**Search over pressure for a set volume per atom of ReMoSe4 (P-6m2)**

The question is which pressure brings the volume per atom of ReMoSe4 (P-6m2) to 20.26 Å³, within 0.09 Å³. Calculations with rev-vdW-DF2 in VASP answer it. Runs are possible only at 0, 1.5, 3 and 6 GPa.

The first run, at 1.5 GPa, gives 19.58 Å³. So far the result is too low. Since pressure lowers the volume per atom, the next setting is 0 GPa. It gave 20.27 Å³.

This is within the tolerance. The search ends. For an exact 20.26 Å³, interpolation between runs suggests about 0.02 GPa.